Sought here is the biaxial strain in the (100) plane that gives ZrGeO4 (Pmn2_1) an effective hole mass of 1.744 mₑ within 0.010 mₑ. The values come from r2SCAN in VASP. At settings other than -1.5, 0, +1.5 and +3 %, no runs can be done.

Starting at 0 % yields 1.802 mₑ. That is too high, and one run does not show which way to go, so a second run follows at -1.5 %. It gives 1.751 mₑ. After two runs, -1.5 % gives 1.751 mₑ, which meets the target of 1.744 mₑ.